Among 9 films with (10-10) faces, one was sought whose ionisation energy came to 7.43 eV, to within 0.08 eV. The candidates were calculated one by one with PBE, using Quantum ESPRESSO 7.5.

Previous calculations supplied the band gap of all candidates, which are set out in the following table.

| candidate | crystal structure | film | band gap (eV) |
|---|---|---|---|
| HfTiC2(10-10) | R-3m | 3.7 Å | 0.42 |
| In2SbAs(10-10) | – | 8 Å, Sb at the surface | 0.27 |
| Li3Al2GaO6(10-10) | P31m | 13.9 Å | 1.83 |
| BN(10-10) | wurtzite | 4.4 Å | 4.55 |
| Zn3Se2O(10-10) | – | 10 Å, O at the surface | 0.92 |
| K2TiF6(10-10) | P-3m1 | 15.1 Å | 4.75 |
| Sc2AlN3(10-10) | P-3m1 | 10.8 Å | 0.97 |
| AlGa2In3N6(10-10) | P31m | 5.1 Å | 0.59 |
| Li4ICl3(10-10) | – | 14 Å, I at the surface | 3.48 |

Previous results had indicated that, among films with (10-10) faces, a larger band gap usually meant a higher ionisation energy, and candidates were chosen with this in view.

A first calculation, for HfTiC2(10-10), gave an ionisation energy of 3.85 eV.

As the value was below the target, K2TiF6(10-10) was calculated next, having a larger band gap, 4.75 eV. It gave 7.41 eV.

This crystal was therefore the one sought, and the search ended after two runs.